We look for the biaxial strain in the (100) plane that brings the density of HfPtS4 (P2/m) to 7.454 g/cm³, to within 0.010 g/cm³, with SevenNet-0+D3(BJ) calculations run in SevenNet. No setting other than -3.6, -2.4, -1.2 and 0 % can be run.

We start at 0 % and obtain 7.379 g/cm³. The current result is too low. Because stretching a crystal usually lowers its density, the step goes to -2.4 %. It gives 7.530 g/cm³. The linear estimate from the last two runs is about -1.2 %, so the next run is at -1.2 %, the closest available setting: 7.459 g/cm³. The result is close enough to 7.454 g/cm³, and the search ends here.